The biaxial strain in the (100) plane is sought at which TiB (Pnma) has a volume per atom of 10.81 Å³, within 0.01 Å³, using calculations with CHGNet 0.3.0 in the chgnet package. No settings other than 0, +1, +2 and +3 % were accessible to the calculations.

The first run, at 0 %, gives 10.72 Å³. The result is too low, and because stretching a crystal usually gives it more volume, the search moves to +2 %, where the value is 10.88 Å³. A straight line through the last two runs reaches the target at about +1.1 %. The nearest available setting, +1 %, gives 10.81 Å³. This is close enough to the target, and three runs suffice.